## Tuning the biaxial strain in the (001) plane to reach a chosen mean nearest-neighbour distance in ZnBeTe2 (P-4m2)

Which biaxial strain in the (001) plane brings the mean nearest-neighbour distance of ZnBeTe2 (P-4m2) to 2.4852 Å? We accept anything within 0.0010 Å. To find out, we run PET-OMat-S+D3(BJ) in UPET. There are runs at -1.5, -0.75, 0, +0.75 and +1.5 %. Those are the only settings we can use.

First try: +0.75 %. That gives 2.4980 Å.

Right now we are too high. From physics, stretching a crystal usually moves its atoms apart. So the next run should use 0 %. That run gives 2.4912 Å.

Draw a straight line through the last two runs. It hits the target at about -0.66 %. The nearest setting we can use is -0.75 %, and it gives 2.4846 Å.

This meets the target 2.4852 Å within the tolerance. No more runs are needed.